**A search of crystals that contain iron for a given net spin moment per atom**

The target is a net spin moment per atom of 0.28 μB, within 0.06 μB, among 11 crystals that contain iron. Calculations with PBE in CP2K were done for one candidate at a time.

Earlier calculations give the density of states near the Fermi level for every candidate, as shown in the following table.

| candidate | DOS within 0.2 eV of the Fermi level (states/eV per atom) |
|---|---|
| Fe2Co2NiPt (P4/mmm) | 0.8 |
| FePt2 (P-3m1) | 0.7 |
| FePdB2 (Amm2) | 0.4 |
| Fe2Si (P6_3/mmc) | 0.9 |
| Fe2Cu2SbAs (P4mm) | 0.4 |
| Fe2NiRu (P4/mmm) | 1.5 |
| TiFeAs (P-62m) | 0.5 |
| FePtSe2 (P-3m1) | 0.9 |
| FeGe (C2/m) | 0.7 |
| FeAuSi2 (Pmn2_1) | 0.2 |
| FeNi (CsCl type) | 1.5 |

For crystals that contain iron, earlier results suggest that a higher density of states near the Fermi level usually goes with a larger net spin moment per atom. This trend helped to decide which candidate to try next.

The search started with Fe2Si, giving a net spin moment per atom of 1.22 μB.

Since the result is too high, I moved to FeAuSi2, whose density of states near the Fermi level is lower at 0.2 states/eV per atom, and this gives 0.25 μB.

The result is within the tolerance of the target, which means this is the crystal being looked for. The search took two runs.